For SnPbTeSe (P4/mmm), the biaxial strain in the (001) plane is varied until the mean nearest-neighbour distance reaches 3.02 Å within 0.01 Å, with each run calculated by PBEsol in GPAW. At settings other than -3, -2, -1 and 0 %, no runs could be done.

At −1 %, the first calculation gives 3.08 Å. Up to this point the value was too high. It is known that stretching a crystal usually moves its atoms apart, so the search moved to −2 % and obtained 3.05 Å.

A linear estimate from the last two runs puts the target at about −3.0 %, so the next run is at −3 %, the nearest setting available. It gives 3.02 Å. This is within the tolerance, so the search ended after three runs.